### What pressure gives LiBO2 (P2_1/c) the lattice parameter c we are after

We set out to find which pressure gives LiBO2 (P2_1/c) a lattice parameter c of 5.8303 Å, within 0.0400 Å, by calculating with PW91 in SIESTA 5.4.2. The calculations can only be run at a fixed set of settings, however: 0, 2, 4 and 6 GPa.

The opening run is made at 0 GPa and returns 6.5431 Å. Because pressure usually shortens the lattice parameters, a value that is too high points towards 4 GPa. Running that setting yields 6.0026 Å. If the last two results are joined by a straight line, the target lies at about 5.3 GPa. The nearest setting available, 6 GPa, gives 5.8339 Å. Close enough to the target of 5.8303 Å, that result ends the search.